**Choosing one of the crystals of space group C2 by its formation energy**

I tried to identify which of 12 crystals of space group C2 has a formation energy matching -2.2278 eV/atom within 0.1000 eV/atom. For this I ran PBE calculations in CP2K 2026.2, one candidate at a time.

For each candidate, the mean nearest-neighbour distance is known from earlier calculations, as shown in the following table.

| candidate | mean nearest-neighbour distance (Å) |
|---|---|
| ZrSiO4 | 1.71 |
| Sn2TeS3 | 2.51 |
| InAu4Sb | 2.90 |
| ZrSiGe2O8 | 1.73 |
| Lu2Y2S3O3 | 2.28 |
| ZrTi3Si4Ge4 | 2.60 |
| V2ZnCdO7 | 1.80 |
| Sn3TeSeS | 2.89 |
| LaYTa2O8 | 1.97 |
| Li4YTaO6 | 2.05 |
| ZrNiSi2Ge2 | 2.61 |
| Al2B3As5 | 2.18 |

Earlier results for crystals of space group C2 show that those with a larger mean nearest-neighbour distance mostly have a higher formation energy. I used this to guide my choice.

My first calculation was for InAu4Sb, with a result of -0.0091 eV/atom.

This was too high, so I chose a crystal with a smaller mean nearest-neighbour distance next: Al2B3As5, whose mean nearest-neighbour distance is 2.18 Å. It gave -0.0527 eV/atom.

The value was too high. I therefore picked ZrSiO4, with a smaller mean nearest-neighbour distance of 1.71 Å, and got -3.0383 eV/atom.

From a linear estimate based on the last two results, the target should lie near a mean nearest-neighbour distance of 1.84 Å. The closest remaining candidate was V2ZnCdO7, at 1.80 Å, which gave -1.9847 eV/atom.

Using the last two results for a linear estimate, I expected the target at a mean nearest-neighbour distance of about 1.78 Å. Among the remaining crystals, ZrSiGe2O8 with 1.73 Å was the nearest, and its result was -2.1820 eV/atom.

This crystal is the one I was looking for, so the search ended there.